Determination of the pressure at which HfTiO4 (I-4m2) attains a prescribed mean nearest-neighbour distance

This problem asks for the pressure that brings the mean nearest-neighbour distance of HfTiO4 (I-4m2) to 1.974 Å, within 0.002 Å. Each run is a PBEsol calculation in VASP 6.6.1. A run may be performed at each of the settings 0, 3, 6 and 12 GPa, but at no other setting.

The search begins at 0 GPa, where the result is 1.978 Å. The current value is too high. It is known that pressure usually brings the atoms closer together, so the search continues with 3 GPa, which yields 1.968 Å. The search ends without a setting that reaches 1.974 Å within the tolerance. Between the neighbouring settings 0 GPa and 3 GPa the target is crossed, but neither result is close enough. Of the two, 0 GPa comes closest with 1.978 Å. Interpolating linearly gives about 1.2 GPa.